# TiTaNbN3 (Imm2): setting the density by means of the biaxial strain in the (010) plane

A search was made for the biaxial strain in the (010) plane at which the density of TiTaNbN3 (Imm2) equals 9.559 g/cm³ to within 0.030 g/cm³, using r2SCAN as implemented in VASP. Calculations are available only at 0, +1.2, +2.4 and +3.6 %, so the search is confined to these settings.

At 0 %, the initial run yields 9.730 g/cm³.

It is known that stretching a crystal usually lowers its density. As the result so far was too high, the search continued with +2.4 %, yielding 9.381 g/cm³.

The straight line connecting the two latest results crosses the target at about +1.2 %, and the nearest available choice, +1.2 %, gives 9.555 g/cm³.

This is close enough to the target of 9.559 g/cm³, and the search ended after three runs.